The target is a band gap of 1.558 eV for GeSe (Pnma), with a tolerance of 0.010 eV. The setting to be varied is the number of layers. All runs use HSE06@PBE in GPAW 26.7.0. The crystal structures had been relaxed beforehand with rVV10. Runs are possible at 1, 2, 3 and 4 layers, and at no other setting.

The first run, at 1 layer, gives 1.750 eV.

The value from the first run is too high. That run used the outermost setting, so nothing lies further in that direction. We therefore turn to 2 layers, and obtain 1.616 eV.

The last step went the right way, but not far enough. The next run is at 3 layers, further on. It gives 1.559 eV.

The result is close enough to 1.558 eV. The search is complete after three runs.